Our question is this: which pressure brings the volume per atom of W2N3 (P6_3/mmc) to 11.12 Å³, to within 0.03 Å³? To find out, we run calculations with r2SCAN+D3(BJ) in the unnamed code. The available settings are 0, 1.5, 3, 4.5 and 6 GPa, and runs can only be done at these values.

Our first run is at 3 GPa. It gives 10.81 Å³. Our result is too low, so we need to move the setting. We know that pressure lowers the volume per atom. That points us to 0 GPa, which gives 11.12 Å³. We have hit the target of 11.12 Å³ closely enough, so no more runs are needed. In total the search took two runs.